### Fluorine-doped crystals: selection by substitution energy

This section searches 11 fluorine-doped crystals for a crystal with a substitution energy of -1.5 eV, allowing a deviation of 0.1 eV. Calculations with SevenNet-l3i5+D3(BJ) in SevenNet 0.13.0 are carried out for one candidate after another. The table below lists the change in volume per atom of each candidate, taken from earlier calculations.

| candidate | crystal structure | defect | change in volume (%) |
|---|---|---|---|
| CdH2O2 | P-3m1 | F-doped, −1.6% biaxial strain in the (0001) plane, cell of 30 atoms | 1.080 |
| BaTiO3 | Amm2 | F-doped, cell of 30 atoms | -0.094 |
| HgO | Pnma | F-doped, cell of 32 atoms | -0.376 |
| SiSn3O8 | Cmmm | F-doped, cell of 24 atoms | 3.385 |
| Ba2SrHf3O9 | Cmmm | F-doped, cell of 30 atoms | 0.692 |
| Sr2ZrHfO6 | I4/m | F-doped, cell of 30 atoms | 1.181 |
| MgZnGe2O6 | R3 | F-doped, cell of 40 atoms | 1.568 |
| ZnSn3O4 | Pmm2 | F-doped, cell of 32 atoms | 0.146 |
| Sb2O5 | Cmcm | F-doped, cell of 42 atoms | 1.847 |
| La2O3 | C2/m | F-doped, −1% biaxial strain in the (11-20) plane, cell of 30 atoms | 1.006 |
| Li6BrCl5 | P2/m | F-doped, cell of 24 atoms | -2.884 |

Earlier results for fluorine-doped crystals show that those with a larger change in volume per atom mostly have a higher substitution energy. This guides the choice of candidates.

The first calculation is made for F-doped Ba2SrHf3O9 and yields 0.3 eV.

The value exceeds the target. The next choice is F-doped Li6BrCl5, which has a smaller change in volume per atom of -2.884 %, and the calculation gives -1.5 eV.

This crystal meets the target of -1.5 eV within the tolerance, and the search ends after two runs.